Using PBE in VASP 6.6.1, the maximum zone-centre phonon frequency without LO shift of 11 crystals that contain tellurium is calculated one at a time until one comes to 154.2 cm⁻¹, within 9.0 cm⁻¹. For reference, these are the volumes per atom of the candidates, known from earlier calculations:

| candidate | structure | volume per atom (Å³) |
|---|---|---|
| Hg2TeS | P3m1 | 31.889 |
| Hg4TeSeS2 | P3m1 | 30.359 |
| YPbPTe | P4/mmm | 28.926 |
| CaTe | rock salt | 32.752 |
| CdTe | wurtzite | 36.284 |
| Cd5Te2SeS2 | I-4m2 | 30.638 |
| MgGe2TeO6 | Fm-3m | 12.143 |
| FeTe2 | Pnnm | 21.322 |
| CdPbTe2 | R-3m | 31.937 |
| Sb2Te2Se | Cm | 32.757 |
| SrLi3GaTe4 | P-43m | 32.103 |

The choice was guided by earlier results for crystals that contain tellurium, where those with a larger volume per atom mostly had a lower maximum zone-centre phonon frequency without LO shift.

Starting with Cd5Te2SeS2, the result was 246.8 cm⁻¹. Too high, so the search moved to a larger volume per atom. The next candidate, CaTe with 32.752 Å³, gave 150.2 cm⁻¹. That matches the target of 154.2 cm⁻¹ within the tolerance, so this is the crystal I was looking for. It took two runs to find it.